# Pressure required for a given lattice parameter c of HfO2 (P4_2/nmc)

For HfO2 (P4_2/nmc), the pressure is varied until the lattice parameter c equals 5.120 Å within 0.006 Å. Each run uses PBEsol in VASP. Only the settings 0, 2.5, 5 and 7.5 GPa are accessible to the calculations.

Run 1 is made at 2.5 GPa. Result: 5.102 Å.

The current value is too low. Since pressure usually shortens the lattice parameters, the next run moves to 0 GPa, which gives 5.131 Å.

The target of 5.120 Å lies between the results for 0 GPa and 2.5 GPa, two neighbouring settings, but neither result is within the tolerance. The search ends without a match. The closest result is 5.131 Å, from 0 GPa. A straight line between the two results reaches 5.120 Å at about 0.9 GPa.